Runs with r2SCAN in VASP are used to find the pressure at which Si3N4 (P6_3/m) reaches a band gap of 4.98 eV. A deviation of up to 0.01 eV is accepted. Calculations are available only at 0, 5, 10 and 15 GPa.

The starting point is 5 GPa. There the value is 5.06 eV. The target is lower than this. To learn which way to go, a second run is made at 0 GPa. It yields 4.99 eV. This is within the tolerance. The search ends here.